# Biaxial strain in the (0001) plane and the volume per atom of GaIn3Te4 (P3m1): locating a target value

The task is to find the biaxial strain in the (0001) plane at which GaIn3Te4 (P3m1) has a volume per atom of 34.091 Å³. A deviation of 0.070 Å³ is allowed. Each run is a calculation with r2SCAN+D3(BJ), done in GPAW. The allowed settings are -3, -2, -1 and 0 %. We cannot run a calculation at any other setting.

Start with -1 %. The calculation returns 33.677 Å³.

We have a value that is too low. It is known that stretching a crystal usually gives it more volume. This points to 0 % as the next setting. That run gives 34.118 Å³.

The target of 34.091 Å³ is reached within the tolerance. The search ends after two runs.